Target: electron affinity of GaInAg2Se4 (I-4) equal to 5.23 eV (tolerance 0.02 eV). Varied: thickness of a film with (100) faces. Method: PBEsol, the unnamed code. Calculations are available only at 6, 9, 12 and 15 Å.

Starting value: 4.93 eV at 6 Å.

Result of the first run, at an extreme setting: too low. Settings on one side are therefore excluded, and 9 Å is run next. It gives 5.01 eV.

The value moved toward the target but did not reach it, so 12 Å is tried next. It gives 5.23 eV.

That lies within the tolerance, so no further runs are made.